# HfW3C2 (P6_3/mmc): finding the biaxial strain in the (0001) plane that gives a chosen in-plane stress

I looked for the biaxial strain in the (0001) plane at which the in-plane stress of HfW3C2 (P6_3/mmc) hits 3.817 GPa (tolerance 0.800 GPa), using vdW-DF-cx in SIESTA 5.4.2. Runs are only available at -2, -1, +1 and +2 %.

I started at +2 % and got 7.248 GPa. The value is too high, and since more stretching needs more tensile stress, the next run uses -1 %. It gives -4.249 GPa. The last two runs, joined by a straight line, put the target near +1.1 %. The closest available, +1 %, gives 3.893 GPa. That is close enough, so the search stops after three runs.